### Matching a wanted elastic constant C44 within elemental crystals

Using r2SCAN+rVV10 in VASP 6.6.1, we calculate the elastic constant C44 of 10 elemental crystals one after the other until one of them comes within 6.0 GPa of 98.5 GPa. Earlier calculations provide the mean nearest-neighbour distance of every candidate, as summarized in the following table.

```
candidate  structure  mean nearest-neighbour distance (Å)
Co               fcc                                2.474
Ni               fcc                                2.454
Ta               bcc                                2.860
Ge           diamond                                2.454
Sn             Pm-3m                                3.043
Ti               fcc                                2.899
Os               hcp                                2.675
Al               hcp                                2.818
Sn           diamond                                2.830
Au            I4/mmm                                2.856
```

In elemental crystals, as earlier results show, the elastic constant C44 mostly decreases as the mean nearest-neighbour distance becomes larger. This served as our guide in the search. We start with Sn (Pm-3m), which gives 5.7 GPa. Too low, so we move to a smaller mean nearest-neighbour distance. The candidate Al has 2.818 Å and gives 21.0 GPa. The last result falls short, so we go to Os, where the mean nearest-neighbour distance is smaller (2.675 Å). The calculation gives 274.1 GPa. It is worth recording how this search ended. The runs completed so far, read alongside the search rule, indicate that the crystal we are looking for should have a mean nearest-neighbour distance between 2.675 Å and 2.818 Å. None of the remaining candidates lies in that window, so the search closes without a result. Of the crystals computed, Al came closest, with 21.0 GPa.